# Searching crystals of space group Cmmm for a wanted Fermi velocity

This search covers 8 crystals of space group Cmmm. The target is a Fermi velocity of 6.80 ×10⁵ m/s, within 0.20 ×10⁵ m/s. We run r2SCAN+rVV10 in the unnamed plane-wave code for one candidate at a time. Here is the volume per atom for each candidate, taken from earlier calculations.

| candidate | volume per atom (Å³) |
|---|---|
| TaMo | 16.56 |
| Ba3Ni | 47.55 |
| Ba3Co | 45.40 |
| TiSi | 14.28 |
| TaW | 16.65 |
| TaRe | 16.02 |
| Ba3Cu | 51.99 |
| TaNb | 17.90 |

Earlier results for crystals of space group Cmmm show a pattern. Those with a larger volume per atom mostly have a lower Fermi velocity. This guides our choice. The first candidate is Ba3Ni. The calculation gives 3.08 ×10⁵ m/s. This falls short. We try TaRe, with a smaller volume per atom of 16.02 Å³. It gives 7.02 ×10⁵ m/s. From the last two points, a straight line suggests a volume per atom near 17.78 Å³. We take TaNb, which has 17.90 Å³. The result is 5.53 ×10⁵ m/s. The result is too low, so we go to a smaller volume per atom. The next candidate is TaMo (volume per atom 16.56 Å³). We get 6.77 ×10⁵ m/s. This matches the target of 6.80 ×10⁵ m/s. The search ends here.